**Matching a band gap specification within crystals that contain lithium**

Target: a band gap of 2.87 eV, within 0.20 eV, among 15 crystals that contain lithium. Each candidate is calculated in turn with HSE06 in VASP. Structures used here had been relaxed beforehand with PBEsol.

Known values of mean atomic mass for all candidates are given in the following table.

| candidate | mean atomic mass (u) |
|---|---|
| LiGaSe2 (P-4m2) | 58.65 |
| BaLiAgGeSe4 (I-4) | 80.08 |
| Li3SbO4 (I4/mmm) | 25.82 |
| Li2GeN2 (I4/mmm) | 22.90 |
| Li4ZrTiSi2O10 (P4mm) | 21.28 |
| Li2NiW2O8 (P-1) | 43.71 |
| LiAgCl2 (R3m) | 46.43 |
| Li2ZrO3 (C2/c) | 25.52 |
| Li2MgPb (P6_3/mmc) | 61.35 |
| LiTeH (Pmc2_1) | 45.18 |
| Li3TaTe2Se2 (Cc) | 76.86 |
| Li2SnS3 (Cmc2_1) | 38.13 |
| LiIn3Sb2Te2 (P-4m2) | 106.27 |
| Li2TiF6 (P4_2/mnm) | 19.53 |
| LiCu7O4 (C2/m) | 42.98 |

Within crystals that contain lithium, the mean atomic mass and the band gap have tended to move in opposite directions: those with a higher mean atomic mass mostly have a smaller band gap. This informs the choice. A first calculation for LiIn3Sb2Te2 returns 0.96 eV. That is too low, so a crystal with a lower mean atomic mass is next: Li3TaTe2Se2, with a mean atomic mass of 76.86 u. It gives 2.78 eV. The crystal meets the requirement, so no further candidates are checked. Total: two runs.